Which pressure gives ZnTe (wurtzite) a minimum direct gap of 2.47 eV, to within 0.02 eV? HSE06 runs in VASP 6.6.1 settle this. Structures had been relaxed with PBEsol before these calculations. Runs are possible only at the following settings: 0, 2, 4 and 6 GPa.

At 0 GPa the first run gives 2.29 eV. An extreme setting was tried first, and its value is too low. The search therefore moves to the remaining side, starting with 4 GPa, which yields 2.57 eV. A straight line through the last two runs reaches the target at about 2.6 GPa. The nearest available setting is 2 GPa, which gives 2.48 eV. With 2.48 eV, the setting 2 GPa meets the target of 2.47 eV.